The question is at which strain along [111] under uniaxial stress the mean nearest-neighbour distance of BAs (zinc blende) reaches 2.0465 Å, within 0.0006 Å. I answer it with GFN1-xTB calculations in tblite 0.8.0. Keep in mind that the setup allows 0, +1.2, +2.4 and +3.6 % and nothing else.

The first result, at +2.4 %, is 2.0450 Å. So far the value comes out too low. I choose +3.6 % next because stretching a crystal usually moves its atoms apart, and it gives 2.0478 Å. Although 2.0465 Å falls between the results for the neighbouring settings +2.4 % and +3.6 %, neither of them comes within the tolerance, so the search ends without a match. Of the two, +3.6 % comes closest with 2.0478 Å, and interpolating linearly between them puts the target near +3.0 %.